At which strain along [001] under uniaxial stress does the Fermi velocity of MnCo (CsCl type) reach 3.14 ×10⁵ m/s, within 0.01 ×10⁵ m/s? This is determined by calculations with WC in FLEUR. The structures used here were obtained beforehand by relaxation with PBEsol. No settings other than 0, +1.5, +3 and +4.5 % were considered in the calculations.

The first run, at 0 %, gives 3.26 ×10⁵ m/s. A value that was too high was obtained in the first run, which used one of the two extreme settings. The remaining candidates all lay on one side, and +3 % was taken next. The result was 3.14 ×10⁵ m/s. The target 3.14 ×10⁵ m/s is thereby reached within the tolerance, and no further runs were made.